This search concerns AlAs (wurtzite): which thickness of a film with (10-10) faces brings its minimum direct gap to 1.803 eV, within 0.040 eV? Each run is a calculation with PBE+D3(BJ)+SOC in GPAW. The structures used were those relaxed previously with r2SCAN, a separate method. The runs are restricted to the settings 3.5, 7, 10.5 and 14 Å. Intermediate values cannot be computed.

At 10.5 Å, the first calculation yields 1.665 eV.

Too low. With one run only, the direction is unclear, and a second run at 3.5 Å is made. It yields 2.529 eV.

The target is bracketed by 3.5 Å and 10.5 Å. A run at 7 Å, which lies between them, gives 1.777 eV.

This agrees with the target of 1.803 eV within the tolerance. The search stops.

The following table gives every run described so far, in order of execution.

| thickness (Å) | minimum direct gap (eV) |
|---|---|
| 10.5 | 1.665 |
| 3.5 | 2.529 |
| 7 | 1.777 |